Which of 8 crystals of space group P2/c that contain oxygen has a net spin moment per atom of 0.661 μB, within 0.020 μB? We calculated the net spin moment per atom with PBEsol in VASP, one candidate at a time. The volume per atom of each candidate, known from earlier calculations, is listed in the following table.

```
candidate,volume per atom (Å³)
NiWO4,10.426
NdTaO4,12.930
FeWO4,10.809
NbFeO4,10.802
NaMnO2,10.630
DyTaO4,12.199
MnWO4,11.224
GdTaO4,12.460
```

For crystals of space group P2/c that contain oxygen, earlier results indicate that the net spin moment per atom is mostly larger where the volume per atom is larger. The search made use of this relation. The first candidate, NaMnO2, gives a net spin moment per atom of 0.000 μB. As the result falls short of the target, we turned to a crystal with a larger volume per atom, namely GdTaO4 (12.460 Å³), which yields 1.167 μB. The value lies above the target. The next candidate, FeWO4, has a smaller volume per atom of 10.809 Å³ and gives 0.667 μB. The result lies within the tolerance, and this crystal is therefore the one sought.